Which biaxial strain in the (0001) plane gives Al2O3 (R-3c) a minimum direct gap of 6.15 eV within 0.03 eV? Runs with PBE in FLEUR MaX-R8.1 answer this. Crystal structures relaxed with PBEsol before these calculations. Calculations can be run at -0.75, 0, +0.75 and +1.5 % and at no other settings.

First run at −0.75 % gives 6.30 eV. +0.75 % is tried next, as the first run, made at the outermost setting, came out too high and left settings on one side only. Result: 5.90 eV. The last two runs, joined by a straight line, put the target near −0.19 %. At 0 %, the closest setting available: 6.13 eV. That matches 6.15 eV within tolerance, and the search stops here, after three runs.